# Pressure required for a specified maximum zone-centre phonon frequency without LO shift in LaLuAl2O6 (I-42m)

This memo records a search for the pressure at which LaLuAl2O6 (I-42m) has a maximum zone-centre phonon frequency without LO shift of 767.7 cm⁻¹, within 2.0 cm⁻¹, using PBE in the unnamed code. Only the settings 0, 1.5, 3 and 6 GPa can be run.

Starting at 0 GPa, the calculation gives 736.4 cm⁻¹.

First run at an extreme setting: value too low. Remaining settings are all on one side. Next run: 1.5 GPa, result 744.2 cm⁻¹.

By a linear estimate, the target lies at about 6.0 GPa. Running at the nearest available setting, 6 GPa, gives 766.4 cm⁻¹.

This satisfies the tolerance, so no further runs are needed. Total: three runs.